Reaching a chosen lattice parameter a in BaSe (rock salt) by adjusting the pressure

At which pressure does BaSe (rock salt) attain a lattice parameter a of 6.508 Å, within 0.020 Å? PBEsol calculations in VASP 6.6.1 address this. Runs are available at 0, 1.5, 3 and 6 GPa and at no intermediate values.

Initially, at 0 GPa, the value is 6.550 Å. Because pressure usually shortens the lattice parameters, a result that is too high points to 1.5 GPa as the next setting. This run gives 6.475 Å. No setting meets the tolerance. The target of 6.508 Å lies between the results for the neighbouring settings 0 GPa and 1.5 GPa, yet neither is close enough. The closest is 1.5 GPa, with 6.475 Å. A straight line between the two results reaches the target at about 0.8 GPa.